MgSiO3 (Cm): adjusting biaxial strain in the (100) plane to reach a chosen mean nearest-neighbour distance

We want to find the biaxial strain in the (100) plane at which the mean nearest-neighbour distance of MgSiO3 (Cm) reaches 1.7500 Å, within 0.0006 Å. To answer this, we run calculations with PBEsol in VASP. Our runs are limited to the settings -1.5, -0.75, 0, +0.75 and +1.5 %.

We start at 0 % and obtain 1.7443 Å. The current value is too low, and stretching a crystal usually moves its atoms apart. The next setting is therefore +1.5 %. It returns 1.7499 Å. Since the value is within the tolerance, the search ends.